### Matching a target maximum zone-centre phonon frequency without LO shift among crystals that contain hydrogen

The aim is to find, among 11 crystals that contain hydrogen, a crystal with a maximum zone-centre phonon frequency without LO shift of 1434 cm⁻¹ within 100 cm⁻¹. Candidates are calculated one after another with PBEsol in the unnamed code. For each candidate, the mean nearest-neighbour distance is already available from earlier calculations.

| candidate | structure | mean nearest-neighbour distance (Å) |
|---|---|---|
| LiH2N | I-4 | 1.29 |
| Li2PtH6 | Fm-3m | 1.79 |
| Ba2Fe2H2Se2O | I4/mmm | 2.43 |
| NiH | P4_2/mmc | 1.64 |
| HfH2 | I4/mmm | 2.03 |
| Li4AsH | I4_1/a | 1.97 |
| Cu2HIO | Pnma | 1.73 |
| KPrH2 | P-3m1 | 2.54 |
| RbCuH2O2 | C2 | 1.41 |
| KLuMgH6 | P3m1 | 2.01 |
| Ca2AsH3O6 | P-62m | 1.45 |

Earlier results indicate that, for crystals that contain hydrogen, the maximum zone-centre phonon frequency without LO shift is mostly lower where the mean nearest-neighbour distance is larger. The choice of candidates follows this pattern.

The first candidate is Ba2Fe2H2Se2O, and its maximum zone-centre phonon frequency without LO shift comes out as 883 cm⁻¹.

The result lies below the target. The next candidate therefore has a smaller mean nearest-neighbour distance: HfH2, at 2.03 Å, which gives 1375 cm⁻¹.

This crystal is the one that was looked for, and the search ends here.